The question is which of 14 single layers has an electron affinity of 6.477 eV, within 0.090 eV. To answer it, the electron affinity is calculated with LDA in CP2K, one candidate after the other. Structural relaxation was done beforehand, with r2SCAN+D3(BJ).

The band gap of each candidate is known from earlier calculations and is listed below.

| candidate | band gap (eV) |
|---|---|
| SbBr3 | 3.0 |
| Bi3SbTe6 | 0.8 |
| CuCl2 | 0.4 |
| MoTe4Br | 1.1 |
| VF4 | 0.4 |
| Sb6Te7Se2 | 0.6 |
| GeP | 1.6 |
| ZrSeS | 0.5 |
| BiSb5Te9 | 0.7 |
| PbI2 | 2.4 |
| Mo5Te2Se8 | 1.4 |
| InSe | 1.4 |
| ScSiSe3 | 1.2 |
| In2Bi2Sb2Te9 | 0.4 |

For single layers, earlier results suggest that the band gap and the electron affinity tend to move in opposite directions. Candidates with a larger band gap are therefore expected to have a smaller electron affinity.

The first candidate is InSe, and its electron affinity comes out as 4.632 eV. Since the value is too low, we turn to CuCl2, with a smaller band gap of 0.4 eV. The result is 6.466 eV. This crystal meets the target within the tolerance, which ends the search after two runs.